Goal: pick, from 14 crystals of space group I-4, a crystal with a minimum direct gap of 1.1 eV within 0.1 eV. The minimum direct gap comes from LDA runs in VASP, one candidate at a time.

Earlier calculations supply the mean nearest-neighbour distance for every candidate. The table collects these values.

<table>
<tr><th>candidate</th><th>mean nearest-neighbour distance (Å)</th></tr>
<tr><td>BeTeO4</td><td>1.64</td></tr>
<tr><td>BeSO4</td><td>1.49</td></tr>
<tr><td>BeSeO4</td><td>1.62</td></tr>
<tr><td>Al2CdTe4</td><td>2.64</td></tr>
<tr><td>YInAg2Te4</td><td>2.76</td></tr>
<tr><td>HfHg2Se4</td><td>2.55</td></tr>
<tr><td>Al2CdS4</td><td>2.29</td></tr>
<tr><td>ZnAlGaS4</td><td>2.26</td></tr>
<tr><td>BaCaHfTiO6</td><td>2.09</td></tr>
<tr><td>BiPS4</td><td>2.18</td></tr>
<tr><td>YInAg2S4</td><td>2.47</td></tr>
<tr><td>ZnAlInS4</td><td>2.29</td></tr>
<tr><td>SrCaZrTiO6</td><td>2.06</td></tr>
<tr><td>Mg2SiSnN4</td><td>1.87</td></tr>
</table>

Within crystals of space group I-4, a larger mean nearest-neighbour distance mostly means a smaller minimum direct gap, as earlier results show. This trend steers the selection. The first candidate is BaCaHfTiO6, with a minimum direct gap of 2.7 eV. The result exceeds the target. We move to a larger mean nearest-neighbour distance and take YInAg2S4 (2.47 Å), which yields 1.4 eV. A straight line through the last two results puts the target at a mean nearest-neighbour distance of about 2.56 Å. The closest remaining candidate is HfHg2Se4, at 2.55 Å, and it gives 1.3 eV. Fitting a straight line to the last two points gives a mean nearest-neighbour distance of roughly 2.71 Å. Of the remaining crystals, YInAg2Te4 comes closest at 2.76 Å. It yields 1.1 eV. This crystal satisfies the target of 1.1 eV within the tolerance, and the search closes after four runs.